We have 17 crystals that contain palladium. We want one whose density is 13.9 g/cm³, give or take 0.3 g/cm³. Candidates are calculated one by one with MACE-MPA-0 in MACE. For each candidate we already have the mean atomic mass:

```
candidate           mean atomic mass (u)
SrZrAl4Pd4 (P4mm)                   71.2
CoPdSi2 (Pmn2_1)                    55.4
Ni7Pd (P2/m)                        64.7
Ni3PdSiGe3 (Pm)                     66.1
Cs2Pd2PtSe4 (Fmmm)                 110.0
Rb2PdCl4 (P4/mmm)                   59.9
FeCoNi5Pd (P4/mmm)                  64.3
NiPd3Si8 (Pmmm)                     50.2
ZnCo3PdPt3 (P4mm)                  116.7
PdPtSiGe (P2_1/m)                  100.6
K2PdC2 (P-3m1)                      41.7
MnNi9PdPt (P4mm)                    73.7
Pd5PtC2 (C2)                        93.9
CoPd3B2 (Fmm2)                      66.6
Ti5Pd3Si8 (Pm)                      49.0
Pd3PtSe8 (R-3)                      95.5
AgPdSn8 (C222)                     116.4
```

We use a rule from earlier results for crystals that contain palladium. A higher mean atomic mass usually comes with a higher density. This guides the choice.

Our first choice is Cs2Pd2PtSe4. The calculation gives 6.0 g/cm³.

Too low. The next candidate should have a higher mean atomic mass. We take ZnCo3PdPt3 (116.7 u), which gives 14.1 g/cm³.

This crystal meets the target of 13.9 g/cm³. The search is complete.